TiAl (P4/mmm): setting the longitudinal speed of sound through the choice of pressure

The aim was a longitudinal speed of sound of 7.532 km/s for TiAl (P4/mmm), to within 0.020 km/s, by adjusting the pressure. The calculations used PBEsol in Quantum ESPRESSO. The available settings are limited to 0, 2, 4, 6 and 8 GPa, so the answer has to be taken from among these.

At 6 GPa, the calculation gives 7.723 km/s. Too high, but with only one run the direction is unknown. A run at 4 GPa gave 7.631 km/s. Linearly, the target would be reached at about 1.8 GPa. The nearest setting available is 2 GPa, and it yields 7.524 km/s. With the result inside the tolerance, the search stops at this point.